# Effect of strain along [100] under uniaxial stress on the mean nearest-neighbour distance of Mn3Co2Ni7 (Pmmm)

The strain along [100] under uniaxial stress at which Mn3Co2Ni7 (Pmmm) attains a mean nearest-neighbour distance of 2.510 Å, within 0.001 Å, is sought through calculations with MEAM in LAMMPS. Results are available solely for -2.25, -1.5, -0.75 and 0 %.

The search starts at -2.25 %, with 2.493 Å.

The result is too low, and because stretching a crystal usually moves its atoms apart, the correction points toward -0.75 %. The run there gives 2.504 Å.

By a straight line through the two latest runs, the target lies at about +0.07 %, so 0 % is next, giving 2.510 Å.

The target of 2.510 Å is thus met within the tolerance.